Which of these 11 crystals of three elements has a density of 6.98 g/cm³, within 0.20 g/cm³? We calculate the density for one candidate at a time, using LDA in ABINIT. The table below lists the mean atomic mass of each candidate, which we already know.

| candidate | structure | mean atomic mass (u) |
|---|---|---|
| Mg2HgS3 | P3m1 | 57.6 |
| TaVN2 | P-6m2 | 65.0 |
| Li2AuGe | F-43m | 70.9 |
| ZrSi2O6 | C222 | 27.0 |
| TiSi2O6 | C222 | 22.2 |
| VMoC2 | P-3m1 | 42.7 |
| BNO4 | I-4 | 14.8 |
| SrHfO3 | cubic perovskite | 62.8 |
| ZrSnO3 | cubic perovskite | 51.6 |
| GaIn3P4 | P-43m | 67.3 |
| ZrSeS | P3m1 | 67.4 |

For crystals of three elements, a higher mean atomic mass mostly goes with a higher density, as earlier results show. That helps us decide which candidate to try.

First we calculate GaIn3P4 and get a density of 4.79 g/cm³.

To bring the value up, we go to a crystal with a higher mean atomic mass: Li2AuGe, at 70.9 u. This gives 8.42 g/cm³.

A linear estimate based on the last two results points to a mean atomic mass of about 69.5 u. We pick ZrSeS, whose mean atomic mass of 67.4 u is nearest among the remaining crystals, and get 5.01 g/cm³.

Here the search comes to an end without a hit. To see why, look at the range: based on what we have computed and the rule behind the search, the mean atomic mass should sit between 67.4 u and 70.9 u. Every candidate still left lies outside it. Of the crystals we did compute, Li2AuGe came closest, with 8.42 g/cm³.